# Pressure as a control on the mean nearest-neighbour distance of Ni3AgSn2Sb (Cm)

At which pressure does the mean nearest-neighbour distance of Ni3AgSn2Sb (Cm) come to 2.517 Å, within 0.004 Å? Calculations with r2SCAN in VASP are used to answer this. The available settings were limited to 0, 4, 8, 12 and 16 GPa.

Starting at 0 GPa, the calculation gives 2.539 Å. It is known that pressure usually brings the atoms closer together. With the current value too high, this points to 8 GPa, and the result there is 2.494 Å. From a linear estimate through the last two runs, the target lies near 3.9 GPa, so the next run is at 4 GPa, the closest setting available. It gives 2.514 Å. With this value inside the tolerance, the search stops after three runs.